## Setting the density of ZnPt3 (Cu3Au type) by varying the strain along [001] under uniaxial stress

The question is this. At which strain along [001] under uniaxial stress does the density of ZnPt3 (Cu3Au type) reach 17.701 g/cm³, within 0.009 g/cm³? Calculations with PBE in CP2K will answer it. Calculations are available only at the following settings: 0, +1, +2 and +3 %.

We begin at 0 %. The result is 17.757 g/cm³.

The current value is too high. We recall that stretching a crystal usually lowers its density. This points to +1 % as the next setting, and the calculation gives 17.721 g/cm³.

On a linear estimate, the target lies at about +1.6 %. The nearest setting we can use is +2 %. There the value is 17.677 g/cm³.

The target of 17.701 g/cm³ falls between the results of +1 % and +2 %, which are adjacent settings. Both miss the tolerance. We therefore report +1 % as the closest, with 17.721 g/cm³. A linear estimate gives about +1.5 % for the target.